To find which of 8 films with (0001) faces reaches a maximum atomic spin moment of 1.252 μB (within 0.040 μB), candidates were run one by one with optB88-vdW in SIESTA 5.4.2. Before these calculations, all structures were relaxed using PBEsol.

Known values of the density of states near the Fermi level, from earlier calculations, are as follows.

```
candidate	crystal structure	film	DOS within 0.2 eV of the Fermi level (states/eV per atom)
CoNiCu(0001)	–	12 Å, Cu at the surface	1.0
CoNiRu(0001)	–	12 Å, Ru at the surface	1.4
Fe6GeSn(0001)	–	8 Å, Ge at the surface	0.7
CoNi2(0001)	–	12 Å, Ni at the surface	1.3
VAl3O6(0001)	–	9 Å, V at the surface	0.5
V2O3(0001)	R-3c	9.5 Å	0.5
CoNiPt(0001)	–	12 Å, Pt at the surface	1.1
Fe3Sn(0001)	–	8 Å, Sn at the surface	0.7
```

Within films with (0001) faces, the density of states near the Fermi level and the maximum atomic spin moment have tended to move in opposite directions: those with a higher density of states near the Fermi level mostly have a smaller maximum atomic spin moment. This informs the choice.

First up is CoNiPt(0001), at 1.751 μB.

With the result too high, the search moves to CoNiRu(0001), whose density of states near the Fermi level is 1.4 states/eV per atom, a higher value. It yields 1.232 μB.

This is the crystal the search was looking for, so it ends here.